A search through films that contain germanium for a wanted value of work function

We look for a crystal with a work function of 4.616 eV, give or take 0.050 eV, among 14 films that contain germanium. The calculations use PBEsol in the unnamed code and are done for one candidate at a time. Earlier calculations give the mean nearest-neighbour distance of each candidate, listed in the table below.

```
candidate           crystal structure                     film  mean nearest-neighbour distance (Å)
Si5Ge4C(100)                     Imm2                    7.5 Å                                2.178
NiPd2IrGe2(100)                P4/nmm                    5.6 Å                                2.410
Sr2LiGe3(010)                    Pnnm                    5.9 Å                                2.780
VCo6Ge6(10-11)                 P6/mmm                    3.7 Å                                2.296
Ti2Pt2SiGe(11-20)                 R3m                    4.2 Å                                2.431
Hf2Ge3Sn(100)                       –   8 Å, Sn at the surface                                2.711
Ta2NbSi2Ge4(001)                    –  13 Å, Ge at the surface                                2.610
TiCoGe(10-10)                   P-62m                   10.5 Å                                2.426
BaMgCdGe2(100)                      –   9 Å, Cd at the surface                                2.801
CoNi2RuSi2Ge2(001)                  –   9 Å, Ru at the surface                                2.351
ThGe2(001)                       Cmcm                    6.0 Å                                2.713
Ti2PdSi2Ge(010)                     –   9 Å, Pd at the surface                                2.537
Si2GeC(11-20)                     R3m                    6.8 Å                                2.053
VReSi2Ge2(100)                      –   8 Å, Ge at the surface                                2.557
```

Earlier calculations on films that contain germanium show that the work function mostly decreases as the mean nearest-neighbour distance increases. This rule, which we apply only to films that contain germanium, guides the choice.

1. Starting with Ti2PdSi2Ge(010), we find a work function of 4.311 eV.
2. The result is below the target. The next candidate should have a smaller mean nearest-neighbour distance, so we take TiCoGe(10-10) (2.426 Å) and obtain 4.067 eV.
3. Here the guide fails, since TiCoGe(10-10) moved away from the target. The mean nearest-neighbour distance is only part of the story, so we keep searching. Since the value is too low, we look for a smaller mean nearest-neighbour distance. Si5Ge4C(100), at 2.178 Å, gives 4.777 eV.
4. A straight line through the last two results puts the target at a mean nearest-neighbour distance of about 2.234 Å. Of the remaining crystals, VCo6Ge6(10-11) comes nearest (2.296 Å), and it gives 4.639 eV.

This crystal meets the requirement, and we stop here after four runs.